We have 14 films with (001) faces and want one whose electron affinity is 3.2 eV, give or take 0.1 eV. The electron affinity is calculated with VASP 6.6.1 at the PBEsol level, one crystal at a time. From earlier calculations we already know the band gap of each candidate:

| candidate | crystal structure | film | band gap (eV) |
|---|---|---|---|
| Ag2CO3(001) | P2_1/m | 4.9 Å | 1.5 |
| Na3Li2Cl5(001) | – | 14 Å, Li at the surface | 4.9 |
| CaO(001) | rock salt | 14.3 Å | 3.1 |
| TaAlO4(001) | P2/c | 9.8 Å | 3.0 |
| KVSe2(001) | C2/c | 7.8 Å | 0.3 |
| RhSbS(001) | P2_13 | 6.0 Å | 0.3 |
| CsCNO(001) | Pnma | 11.2 Å | 4.5 |
| KI(001) | rock salt | 17.5 Å | 3.9 |
| LiInO2(001) | I4_1/amd | 7.0 Å | 0.9 |
| HfTiO4(001) | C2/m | 12.9 Å | 3.2 |
| AgAsO2(001) | C2 | 12.6 Å | 2.2 |
| BaZrS3(001) | Pnma | 10.4 Å | 0.9 |
| MgGeO3(001) | C2/c | 7.6 Å | 1.9 |
| Cd2As3I(001) | C2/c | 7.8 Å | 0.4 |

A helpful pattern from earlier results on films with (001) faces is that a larger band gap usually comes with a smaller electron affinity. We follow it when choosing. We start with HfTiO4(001), whose electron affinity comes out as 3.6 eV. Since the value is too high, we look for a larger band gap. CsCNO(001) has 4.5 eV, and its result is 1.2 eV. That falls short of the target, so we choose a candidate with a smaller band gap, namely KI(001) at 3.9 eV. The calculation gives 1.8 eV. Let us take stock after three runs. The results and the rule we followed both point to band gap between 3.2 eV and 3.9 eV for the crystal we are looking for. Unfortunately, no untried candidate lies in that window, and so we stop. For the record, HfTiO4(001) came closest, with 3.6 eV.